**Finding the biaxial strain in the (0001) plane that gives SiO2 (P3_121) a chosen in-plane stress**

The target is an in-plane stress of -0.89 GPa for SiO2 (P3_121), within 0.20 GPa. The setting to vary is the biaxial strain in the (0001) plane. Each run uses rigid-ion Morse in LAMMPS 22 Jul 2025. We can run the calculation at -1.5, -0.75, +0.75 and +1.5 %, and at no other setting.

We start at -1.5 %. The result is -1.39 GPa. The value so far is too low. We know that more stretching needs more tensile stress. The next setting is therefore -0.75 %. It gives -0.62 GPa. No available setting meets the target of -0.89 GPa. It falls between the results for -1.5 % and -0.75 %. These two settings are neighbours. Neither is close enough. The nearer one is -0.75 % at -0.62 GPa. Linear interpolation puts the target near -1.01 %.